**Which pressure gives HfAg2MoF12 (Cmmm) the wanted mean nearest-neighbour distance**

The aim was to find the pressure at which the mean nearest-neighbour distance of HfAg2MoF12 (Cmmm) reached 1.966 Å, within 0.001 Å. Calculations with rev-vdW-DF2 in CP2K were used. Runs were possible only at 0, 1.5, 3 and 6 GPa.

Run 1 was made at 0 GPa and gave 1.975 Å. The value so far was too high. Since pressure usually brings the atoms closer together, the next run used 3 GPa, which gave 1.964 Å. The runs at 0 GPa and 3 GPa fell on either side of the target. A run at 1.5 GPa, between the two, gave 1.970 Å. Between 1.5 GPa and 3 GPa, adjacent among the available settings, the result passed through 1.966 Å. Neither run was within the tolerance, however. The best was 3 GPa (1.964 Å). Linear interpolation placed the target at roughly 2.5 GPa.

The table below records every run from this study in the order it was carried out.

```
pressure (GPa)  mean nearest-neighbour distance (Å)
0                                             1.975
3                                             1.964
1.5                                           1.970
```